A minimum direct gap of 5.766 eV, within 0.200 eV, is the target for a search among 14 crystals that contain carbon. Each candidate is calculated in turn with SCAN in VASP. Before these calculations, the structures were relaxed with PBEsol. Values of mean atomic mass, already known, are tabulated for the candidates below.

```
candidate  structure  mean atomic mass (u)
TiCO4         P6_3mc                 20.65
Al2CS           P3m1                 24.51
TiSi4C5         P3m1                 22.03
BaSnCO          P3m1                 71.01
CsCNO           Pnma                 43.73
SrGeCO          P3m1                 47.06
CaCO3           R-3c                 20.02
Sn2CO6          C222                 38.38
SrHfCO          P3m1                 73.53
MgCdC2O6         R-3                 25.67
CaMgC2O6         R-3                 18.44
TiGeC2        P6_3mc                 36.13
NaLiC2          Imm2                 13.49
Si14SnC        P-42m                 32.74
```

A trend is known from earlier results for crystals that contain carbon: a higher mean atomic mass mostly goes with a smaller minimum direct gap. It is applied here to guide the choice.

Calculation of the first candidate, MgCdC2O6, yields 5.210 eV.

A lower mean atomic mass is sought because the last value is too low. The candidate CaCO3 (20.02 u) is taken and gives 5.796 eV.

This is the crystal that was looked for. The search is concluded after two runs.